Matching a required formation energy within a set of crystals of space group I-42m

The search covers 9 crystals of space group I-42m and stops at one whose formation energy is -0.907 eV/atom, within 0.100 eV/atom. Calculations use PBE in GPAW 26.7.0, one candidate per run.

For each candidate, the mean nearest-neighbour distance is already known from earlier calculations:

```
candidate,mean nearest-neighbour distance (Å)
Li2ZnSnS4,2.396
Cu2HgI4,2.684
Zn2GaCuSe4,2.455
Zn2AlCuSe4,2.446
ZrAl2PbSe6,2.623
Rb3VSe4,2.722
Zr3HfO8,2.069
Zn2InCuSe4,2.478
ZrHf3O8,2.074
```

Among crystals of space group I-42m, a larger mean nearest-neighbour distance mostly goes with a higher formation energy, according to earlier results. This guides the choice of candidates. For Cu2HgI4, the first candidate, the result is -0.357 eV/atom. Since the value is above the target, a crystal with a smaller mean nearest-neighbour distance is chosen next. This is ZrAl2PbSe6, at 2.623 Å, and it gives -0.594 eV/atom. From the last two results, a linear estimate puts the target at about 2.542 Å in mean nearest-neighbour distance. Among those left, Zn2InCuSe4 is nearest at 2.478 Å, and its result is -0.573 eV/atom. For Zn2InCuSe4, the result moved the wrong way. The mean nearest-neighbour distance is therefore not the only factor, and the search continues. To lower the result, the search moves to a smaller mean nearest-neighbour distance, choosing Li2ZnSnS4 (2.396 Å). Its result is -0.907 eV/atom. The result for Li2ZnSnS4, -0.907 eV/atom, lies within the tolerance, and the search stops after four runs.